This section searches 11 crystals that contain antimony for a band gap of 2.259 eV ± 0.090 eV. Calculations use LDA in GPAW with local orbitals, one candidate at a time. Crystal structures were relaxed with PBE+D3(BJ) before these calculations.

The following table lists the known mean atomic mass of each candidate.

| candidate | mean atomic mass (u) |
|---|---|
| HfSbCl (P3m1) | 111.9 |
| Sb2Te2S (R3m) | 106.2 |
| VSbSe4 (P-6m2) | 81.4 |
| LiSbBr2F2 (Pmn2_1) | 54.4 |
| AgSbO2 (P4mm) | 65.4 |
| CuSbSe2 (Pmn2_1) | 85.8 |
| Bi2Sb2Te5Se (Pm) | 137.8 |
| CuSbBr2F2 (Pmn2_1) | 63.9 |
| AgSbBr4 (P2/m) | 91.5 |
| CuSbTe2 (Pmn2_1) | 110.1 |
| VSbSe4 (P2/m) | 81.4 |

In earlier results for crystals that contain antimony, mean atomic mass and band gap mostly move in opposite directions: a higher mean atomic mass means a smaller band gap. This informs which candidate is tried.

The search starts with HfSbCl, which gives 0.000 eV. Below target. A candidate with a lower mean atomic mass is taken: CuSbBr2F2, mean atomic mass = 63.9 u, giving 0.708 eV. The result falls short of the target. The next choice, LiSbBr2F2, has a lower mean atomic mass of 54.4 u and gives 2.633 eV. No untried candidate has a mean atomic mass in the interval from 54.4 u to 63.9 u, which is where the results so far and the search rule place the wanted crystal. The search therefore ended without finding it. The closest result was 2.633 eV, obtained for LiSbBr2F2.